Searching crystals that contain indium for a target maximum zone-centre phonon frequency without LO shift

To find a crystal with a maximum zone-centre phonon frequency without LO shift of 564.48 cm⁻¹ (tolerance 20.00 cm⁻¹) among 15 crystals that contain indium, we calculated candidates individually with PET-OMat-S in UPET 0.3.1.

Each candidate's mean atomic mass, known in advance, appears in the table below.

```
candidate       structure  mean atomic mass (u)
InCuAu2            P4/mmm                143.08
InNiPdSb           Pmn2_1                100.42
Al3In2Sb4P            R3m                 82.86
Zr2ZnInNi            Cmmm                 84.27
In3CuSn                Cm                105.34
InFeCuMo             P4mm                 82.54
AlIn6Sb3As4           R3m                 98.63
LiInB2C2            P-3m1                 27.90
GaInBiP               R3m                106.12
TaInPt       half-Heusler                163.62
ScInO3           P6_3/mmc                 41.55
In2NiO4            spinel                 50.33
InPd2Sb            P4/mmm                112.36
Sc5AlInN7              Cm                 33.19
YScInN3              Imm2                 48.45
```

For crystals that contain indium, earlier results indicate that the maximum zone-centre phonon frequency without LO shift is mostly lower where the mean atomic mass is higher. This served as a guide in the search. We began with TaInPt, whose maximum zone-centre phonon frequency without LO shift comes out as 180.25 cm⁻¹. The result falls short of the target. Moving to a lower mean atomic mass, we calculated AlIn6Sb3As4 (98.63 u) and obtained 302.25 cm⁻¹. Next, In2NiO4 was chosen for its lower mean atomic mass of 50.33 u, since the previous value was too low. It yields 557.02 cm⁻¹. This crystal is therefore the one sought, and the search ended after three runs.